Find the strain along [001] under uniaxial stress for which the volume per atom of Mg5ZnO6 (P2/m) is 9.332 Å³, to within 0.008 Å³. The volume per atom comes from rigid-ion Morse calculations in LAMMPS 22 Jul 2025. The available settings are -3.6, -2.4, -1.2 and 0 %. There are no runs at any other setting.

The first calculation, at 0 %, yields 9.447 Å³.
Current value: too high. The physics says that stretching a crystal usually gives it more volume, so the next setting is −2.4 %, and it yields 9.336 Å³.
Inside the tolerance. The search finishes after two runs.